The task is to find the pressure that brings the basal-plane phonon-limited resistivity at 300 K of Ti (P6/mmm) to 42.48 μΩ cm within 0.60 μΩ cm. To this end, calculations were performed with PBEsol in the unnamed code. Calculations can be carried out only at the following settings: 0, 4, 8 and 12 GPa.

The initial run was made at 0 GPa and produced 51.08 μΩ cm. The first run used the setting at one end of the range, and its value came out too high. That leaves only the settings on one side, so 8 GPa is tried next. It gives 42.71 μΩ cm. At 8 GPa, the result of 42.71 μΩ cm lies within the tolerance, and the search was concluded after two runs.